For Sc2Ni3Ru3C2 (P-4m2), we search for the biaxial strain in the (001) plane that gives a density of 7.984 g/cm³ within 0.020 g/cm³, using PBE in the unnamed code. For this question, the data set offers runs at -2, -1, 0, +1 and +2 % and nowhere else.

A first run at 0 % returns 7.817 g/cm³.

The value so far is too low. Since stretching a crystal usually lowers its density, the search moves to -2 %, which gives 7.998 g/cm³.

This value falls within the tolerance of the target, so the search ends here after two runs.